### A crystal with a chosen band gap among crystals of three elements

The task is to find which of 9 crystals of three elements has a band gap of 0.78 eV, within 0.04 eV. The band gap is calculated for one candidate at a time, with SCAN in GPAW. Relaxation of the structures was done first, with PBE+D3(BJ).

The mean atomic mass needs no calculation here. The known values are listed below.

```
candidate        mean atomic mass (u)
ReSeS (P-3m1)                   99.08
NbTeS (P6_3mc)                  84.19
MoPI (P-6m2)                    84.61
ReSeS (P-6m2)                   99.08
LiH2N (P-42_1m)                  5.74
HfSeS (P6_3mc)                  96.51
Sb2Te2Se (R-3m)                115.54
Hf4SeS7 (Pm)                    84.78
WMoS4 (P-6m2)                   68.01
```

Earlier results cover crystals of three elements. In them, a smaller band gap usually accompanies a higher mean atomic mass. That trend guides which candidate comes next.

1. MoPI is calculated first. Its band gap is 0.00 eV.
2. The value falls short. A lower mean atomic mass should help. WMoS4 has 68.01 u and gives 0.93 eV.
3. That is too high. The next candidate has a higher mean atomic mass. It is NbTeS, with a mean atomic mass of 84.19 u. It gives 0.00 eV.

In total, three runs were made. None produced the wanted crystal. Judging by the results and the guiding rule, the mean atomic mass sought lies between 68.01 u and 84.19 u. No remaining candidate has a mean atomic mass in that span. The closest value, 0.93 eV, belongs to WMoS4.